Searching among crystals of space group R3m for a given effective hole mass

Which of 9 crystals of space group R3m has an effective hole mass of 0.216 mₑ, within 0.030 mₑ? The effective hole mass is calculated with mBJ in VASP, one candidate at a time. These calculations use structures previously relaxed with r2SCAN. The table lists the minimum direct gap of each candidate from earlier calculations.

| candidate | minimum direct gap (eV) |
|---|---|
| Al2Ga2Sb3As | 1.0 |
| Zn3HgSeS3 | 2.2 |
| InCdAsS | 1.2 |
| Ti4NiPt3Ge4 | 1.2 |
| Al3B2P5 | 2.1 |
| Al4As3P | 2.8 |
| TlGeI3 | 1.2 |
| InCdSbS | 0.6 |
| Mg4CdS5 | 3.6 |

Among crystals of space group R3m, a larger minimum direct gap mostly goes with a larger effective hole mass, according to earlier results. The search uses this. First comes Mg4CdS5, which gives 0.816 mₑ. This is above the target. A candidate with a smaller minimum direct gap should help, and InCdAsS has one, at 1.2 eV. Its result is 0.223 mₑ. That meets the target of 0.216 mₑ, and the search stops after two runs.